The question addressed here is what pressure gives KF (rock salt) a lattice parameter a of 5.0566 Å, to within 0.0200 Å. Each step is a calculation with r2SCAN, carried out in VASP. The available settings are limited to 0, 4, 8 and 12 GPa.

A first calculation at 0 GPa returns 5.3164 Å.

The value so far is too high. Since pressure usually shortens the lattice parameters, the next run used 4 GPa, which gave 5.1614 Å.

Drawing a straight line through the last two results puts the target near 6.7 GPa. At 8 GPa, the nearest setting available, the value is 5.0543 Å.

The setting 8 GPa gives 5.0543 Å, which is close enough to 5.0566 Å. This concludes the search, after three runs.